We ask at which biaxial strain in the (11-20) plane the mean nearest-neighbour distance of ScAlGaInS6 (R3) reaches 2.450 Å, within 0.001 Å. PBE calculations in GPAW answer this. Calculations are available only at -1.5, -1, -0.5 and 0 %.

The first run, at 0 %, gives 2.469 Å.

The value so far is too high. Since stretching a crystal usually moves its atoms apart, the next run uses -1 %. It gives 2.457 Å.

The last two runs suggest, by a straight line, about -1.58 %. The closest setting we can use is -1.5 %. It yields 2.450 Å.

The result lies within the tolerance. The search ends after three runs.